This section searches for the thickness of a film with (11-20) faces that brings the electron affinity of BN (wurtzite) to 2.25 eV, within 0.03 eV. All runs use HSE06@PBE in GPAW 26.7.0. The crystal structures come from an earlier relaxation with PBE. For this question, the available settings are 3.8, 6.4, 8.9 and 11.5 Å, and we cannot compute any values in between.

We start at 11.5 Å and obtain 2.13 eV.

I start at one end of the range, and the result falls short. This leaves settings on one side only. With 8.9 Å, the value becomes 2.23 eV.

Since the value is within the tolerance, the search ends.